We looked for the strain along [100] under uniaxial stress at which the density of WO3 (Cmcm) comes to 6.746 g/cm³, allowing a tolerance of 0.004 g/cm³. Each run used PBE in VASP 6.6.1. Bear in mind that we can only look at -3, -2, -1 and 0 %, since those are the settings for which runs can be done here.

Starting from −1 %, the first result is 6.720 g/cm³.

The value so far is too low. Since stretching a crystal usually lowers its density, the next setting to try is −2 %, which gives 6.747 g/cm³.

That is close enough to the target of 6.746 g/cm³, and the search ends.

To hit 6.746 g/cm³ exactly, interpolation between the runs suggests a setting of about −1.96 %.